This section concerns the pressure needed for the minimum direct gap of BeSe (NiAs type) to reach 3.37 eV, within a tolerance of 0.01 eV. I ran HSE06 calculations in VASP at successive settings. Calculations can be carried out only at the following settings: 0, 2, 4, 6 and 8 GPa.

I began at 0 GPa and obtained 3.33 eV. My first run, at an end of the range of settings, fell short of the target. With every remaining setting on one side of it, I continued with 4 GPa and obtained 3.40 eV. A linear estimate from the last two runs places the target near 2.3 GPa. I therefore ran at 2 GPa, the closest setting available, and obtained 3.37 eV. This is close enough to 3.37 eV to fall within the tolerance, so no further runs were needed.